Which of 8 crystals that contain scandium has a minimum direct gap of 1.326 eV, within 0.100 eV? We calculate the minimum direct gap for one candidate at a time, with PBEsol in VASP 6.6.1.

Earlier work gives us the mean nearest-neighbour distance for all candidates. The table collects them.

| candidate | mean nearest-neighbour distance (Å) |
|---|---|
| LaScAl2O6 (Fm-3m) | 2.0028 |
| Sc2HfSiO7 (Cm) | 1.8221 |
| ScAl2GaO6 (Pm) | 1.8597 |
| LiScZr2O6 (C2/m) | 2.0057 |
| Sc3GaN4 (Pm) | 2.0600 |
| YSc4In2N7 (R3m) | 2.2715 |
| ScAlTeC (R3m) | 2.1673 |
| KScZr2O6 (Amm2) | 2.0892 |

Earlier data on crystals that contain scandium show a trend. Those with a larger mean nearest-neighbour distance mostly have a smaller minimum direct gap. We let this trend guide the search.

First we calculate LiScZr2O6. We get 3.455 eV. We need a lower value, so we move to a larger mean nearest-neighbour distance. YSc4In2N7 has 2.2715 Å and gives 1.297 eV. This crystal meets the target. No further calculation is needed.